Which of 12 crystals that contain hafnium has a band gap of 2.46 eV, within 0.20 eV? The band gap is calculated with r2SCAN+rVV10 in the unnamed plane-wave code, one candidate at a time. For each candidate, the mean atomic mass is known in advance. The table lists it.

\begin{tabular}{lrr}
\hline
candidate & structure & mean atomic mass (u) \\
\hline
Hf2N2O & Cc & 80.2 \\
SrHfO3 & cubic perovskite & 62.8 \\
HfSi & Pnma & 103.3 \\
HfS2 & CdI2 type & 80.9 \\
HfO2 & Pbca & 70.2 \\
HfO2 & P4\_2/nmc & 70.2 \\
HfO2 & CdI2 type & 70.2 \\
HfO2 & P4\_2/mnm & 70.2 \\
SrHfN2 & R-3m & 73.5 \\
HfTeS & P3m1 & 112.7 \\
HfO2 & P6\_3mc & 70.2 \\
HfS3 & P2\_1/m & 68.7 \\
\hline
\end{tabular}

The search is guided by earlier results for crystals that contain hafnium, in which a higher mean atomic mass mostly came with a smaller band gap.

The first candidate is HfO2 (P6_3mc). Its band gap comes out as 4.85 eV. Too high. A crystal with a higher mean atomic mass is chosen, HfS2 (80.9 u), and gives 1.33 eV. Fitting a straight line to the last two points places the target near a mean atomic mass of 77.5 u. Hf2N2O (Cc), with 80.2 u, is nearest among those left and yields 2.83 eV. After three runs, the search stops without a result. The target was 2.46 eV. The results and the search rule place the mean atomic mass of the wanted crystal between 80.2 u and 80.9 u, and none of the remaining candidates has a mean atomic mass in this interval. The nearest value came from Hf2N2O (Cc), at 2.83 eV.